We want to find the biaxial strain in the (110) plane at which SrAl4 (I4/mmm) has a volume per atom of 22.329 Å³, give or take 0.070 Å³. The runs use PBEsol in GPAW. The settings available for a run are -1.5, 0, +1.5 and +3 %, and nothing in between.

The first run, at 0 %, gives 21.856 Å³.
The result so far is too low. Since stretching a crystal usually gives it more volume, the next run moves to +3 %, which gives 22.788 Å³.
From the last two runs, a linear estimate lands at about +1.5 %. The closest setting we have is +1.5 %. There the value is 22.320 Å³.
That is close enough to 22.329 Å³, and the search ends after three runs.